This section finds, by PBEsol calculations in the unnamed code, the strain along [111] under uniaxial stress at which the density of Zr3Sn (Fm-3m) comes within 0.01 g/cm³ of 7.58 g/cm³. Calculations are available only at 0, +1.5, +3 and +4.5 %.

Run 1: 0 %, result 7.63 g/cm³.

It is known that stretching a crystal usually lowers its density. As the value so far is too high, the search continued with +1.5 %. The result was 7.58 g/cm³.

This is within the tolerance of the target, and the search ends.